The objective is to find, among 10 crystals of space group R3c, a crystal whose bulk modulus is 187 GPa within 2 GPa. Each candidate is calculated separately with rigid-ion Morse in LAMMPS 22 Jul 2025. Values of the mean nearest-neighbour distance from earlier calculations are available for all candidates and are tabulated below.

```
candidate  mean nearest-neighbour distance (Å)
ScAlO3                                    1.88
NiSnO3                                    2.02
MgTiO3                                    1.94
ZnSiO3                                    1.77
MnSnO3                                    2.05
ZrZnO3                                    2.02
MgSiO3                                    1.80
ZrMnO3                                    2.10
CrFeO3                                    1.92
CoSnO3                                    2.03
```

Previous results for crystals of space group R3c suggest that a larger mean nearest-neighbour distance is mostly accompanied by a lower bulk modulus. The next candidate is chosen on this basis. The first candidate is MgTiO3, whose bulk modulus comes out as 195 GPa. With the result too high, a candidate with a larger mean nearest-neighbour distance is selected, namely NiSnO3 at 2.02 Å. It yields 187 GPa. The search concludes with NiSnO3, whose value of 187 GPa is within tolerance of the target of 187 GPa.